For TiTaWMo (Pmmn), we look for the strain along [100] under uniaxial stress that brings the uniaxial stress to 3.0 GPa, allowing a tolerance of 0.7 GPa. Each run is a calculation with PBEsol in VASP 6.6.1. We should keep in mind that runs can only be made at the following settings: -3, -1.5, +1.5 and +3 %.

A first run at -3 % yields -7.5 GPa. The value so far is too low. Since more stretching needs more tensile stress, the next setting should lie on the side this indicates, and so we take +1.5 %, which gives 3.3 GPa. That lies within the tolerance of the target, so the search ends here.